Which of 15 crystals that contain cadmium has a Debye temperature of 155 K, within 6 K? To answer this, the Debye temperature was calculated one candidate at a time using PET-MAD-S 1.6 in UPET.

From earlier calculations, the volume per atom is available for every candidate, as shown in the following table.

| candidate | structure | volume per atom (Å³) |
|---|---|---|
| CdHg2Te2Se | P3m1 | 33.5 |
| Zn5Cd2S7 | R3m | 21.1 |
| Zn3CdSeS3 | Pm | 21.7 |
| Zn3CdSeS3 | Cm | 21.8 |
| ZnCd3TeSe2S | Pm | 27.7 |
| Cd6TeSeS4 | Cm | 22.0 |
| Sr2CdPt | R3m | 36.4 |
| Zn2CdHgS4 | Cm | 22.5 |
| VCdBiO6 | P-1 | 13.3 |
| Cd3HgTe2Se2 | P3m1 | 32.2 |
| CdCu2SnSe2S2 | Amm2 | 22.8 |
| CdAg2SnSe2S2 | P1 | 26.5 |
| Cd2Cu4Si2TeSe7 | Cm | 23.5 |
| CdAuSn2 | P-3m1 | 25.1 |
| ZnCdSe2 | Pmc2_1 | 25.6 |

Earlier results for crystals that contain cadmium show that those with a larger volume per atom mostly have a lower Debye temperature, and this trend was used to guide the choice of candidates.

The first candidate is VCdBiO6, whose Debye temperature comes out as 346 K. As this is too high, a crystal with a larger volume per atom was needed, so ZnCd3TeSe2S (volume per atom of 27.7 Å³) came next and gave 202 K. From a linear estimate based on the last two results, the target lies at a volume per atom of about 32.4 Å³. I therefore chose Cd3HgTe2Se2, the nearest remaining candidate with 32.2 Å³, which gives 151 K. As this falls within the allowed deviation from 155 K, this crystal is the one that was sought, and the search stopped here.